**Identification of a crystal with a target maximum zone-centre phonon frequency without LO shift among crystals of space group I4mm that contain germanium**

The question to be answered is which of 13 crystals of space group I4mm that contain germanium has a maximum zone-centre phonon frequency without LO shift of 248 cm⁻¹, within 10 cm⁻¹. The maximum zone-centre phonon frequency without LO shift is calculated for one candidate at a time with r2SCAN in the unnamed code. Earlier calculations provide the volume per atom for every candidate, as given in the following table.

\begin{tabular}{lr}
\hline
candidate & volume per atom (Å³) \\
\hline
SrCuGe3 & 19.945 \\
Ti3TaGe2 & 16.139 \\
SrAuGe3 & 21.677 \\
GePb3O4 & 19.181 \\
MoSiGe & 14.189 \\
HfTi3Ge2 & 16.953 \\
TiWGe & 15.451 \\
WSiGe & 14.225 \\
HfTiGe2O6 & 13.226 \\
SrAgGe3 & 21.957 \\
LaIrGe3 & 19.988 \\
Ti3NbGe2 & 16.252 \\
ZrTi3Ge2 & 17.197 \\
\hline
\end{tabular}

Among crystals of space group I4mm that contain germanium, a larger volume per atom has mostly been found to go with a lower maximum zone-centre phonon frequency without LO shift. The choice of candidates is guided accordingly.

A first calculation is made for HfTi3Ge2, giving 333 cm⁻¹.

This is too high, so a crystal with a larger volume per atom is taken next: GePb3O4, whose volume per atom is 19.181 Å³. It gives 519 cm⁻¹.

Against expectation, GePb3O4 has taken the search further from the target. Thus the volume per atom alone does not decide the outcome, and further candidates must be tried. Since the result exceeds the target, the next candidate should have a larger volume per atom. SrAgGe3 is chosen (21.957 Å³), and 207 cm⁻¹ is obtained.

A straight-line estimate gives a volume per atom of approximately 21.592 Å³ for the target. Of the candidates left, SrAuGe3 lies nearest, at 21.677 Å³, and a value of 220 cm⁻¹ is found.

A value below the target calls for a crystal with a smaller volume per atom. The choice falls on LaIrGe3 (19.988 Å³), which yields 252 cm⁻¹.

The search is concluded here, as this crystal gives the required value.